This entry searches 10 crystals that contain germanium for one whose effective electron mass is 0.32 mₑ to within 0.02 mₑ. Candidates are calculated one after another with PBEsol, using VASP 6.6.1. The following table gives, for each candidate, the minimum direct gap obtained in earlier calculations.

| candidate | structure | minimum direct gap (eV) |
|---|---|---|
| ThGeO4 | I4_1/a | 4.10 |
| Si5GeN8 | R-3m | 2.33 |
| SiGe3O8 | Immm | 2.26 |
| SrGe2O5 | P-1 | 2.49 |
| Ge3SnO8 | C2/m | 1.21 |
| TiGeO4 | P312 | 4.08 |
| Ca2Ge3O8 | C2/m | 3.50 |
| Zn2SiGeN4 | P2_1 | 2.67 |
| ZrSi2GeO8 | Cmm2 | 2.41 |
| ZrHf2GeO8 | Cmmm | 2.42 |

Within crystals that contain germanium, previous results suggest that a larger minimum direct gap usually comes with a larger effective electron mass, so the minimum direct gap serves as a guide.

1. Starting with ZrHf2GeO8, the calculation gives 0.68 mₑ.
2. As the result is too high, the search moves to a smaller minimum direct gap and takes Ge3SnO8 (1.21 eV), which comes out at 0.21 mₑ.
3. That is too low, so a crystal with a larger minimum direct gap is chosen next: SiGe3O8, whose minimum direct gap is 2.26 eV. It gives 0.28 mₑ.
4. Since the result lies below the target, the next candidate should have a larger minimum direct gap. The crystal Si5GeN8, with 2.33 eV, gives 0.33 mₑ.

The value is close enough to the target of 0.32 mₑ, so the search ends with this crystal.